At which biaxial strain in the (001) plane does the band gap of Zr3HfO8 (Pmm2) come to 4.230 eV, within 0.007 eV? We answer this with PBE calculations in SIESTA. The crystal structures stem from an earlier PBEsol relaxation. Runs are available at -3, -2, -1 and 0 % and at no other setting.

Our first run uses 0 % and returns 4.093 eV. The opening run at the edge of the range returns a value below the target. That leaves settings on one side only, and −1 % comes next, with a result of 4.152 eV. A straight line through the last two runs reaches the target at about −2.3 %. The nearest available setting, −2 %, gives 4.190 eV. From the last two runs, a linear estimate puts the target at about −3.1 %. The run at −3 %, the nearest available setting, returns 4.230 eV. This falls inside the tolerance, and no further run is needed.